## The Debye temperature of crystals of space group Pm-3m and a search for a set value

The task is to find, among 13 crystals of space group Pm-3m, a crystal whose Debye temperature is 780.54 K within 20.00 K. Each candidate is calculated in turn with PET-OMat-S, using UPET 0.3.1.

The mean atomic mass of each candidate is already known and is listed below.

```
candidate,mean atomic mass (u)
Ba3SrO4,70.45
MnNi2Sb,73.52
Cr3GaN,47.94
Hf3VN4,80.31
EuB6,30.97
Ba4Se3S,102.29
Sc3GaC,43.32
Mn3PdN,57.05
NbCo2Ag,79.66
LaB6,29.11
SrB6,21.78
La3AlB,90.90
VGaCo2,59.63
```

The choice of candidate rests on a trend from earlier results for crystals of space group Pm-3m. Those with a higher mean atomic mass mostly show a lower Debye temperature.

The first candidate is SrB6, with a Debye temperature of 866.59 K. This is too high, so the next candidate has a higher mean atomic mass: LaB6, at 29.11 u. It gives 770.03 K. That meets the tolerance. The search ends here after two runs.